At which biaxial strain in the (0001) plane does the minimum direct gap of AlN (wurtzite) come to 4.255 eV, within 0.050 eV? This is determined from revPBE calculations carried out in FLEUR. All values refer to crystal structures that had been relaxed with PBEsol in an earlier step. The set of settings at which runs are possible is limited to -1.2, 0, +1.2 and +2.4 %.

The initial run is made at -1.2 % and yields 4.393 eV.

The search began at an extreme of the available settings. The value obtained there was too high, which leaves only settings on one side. Of these, 0 % is taken next and gives 4.151 eV.

No available setting meets the tolerance. The neighbouring settings -1.2 % and 0 % bracket the target of 4.255 eV, and of these 0 % comes closest, with 4.151 eV. Interpolating linearly between them gives an estimate of about -0.5 %.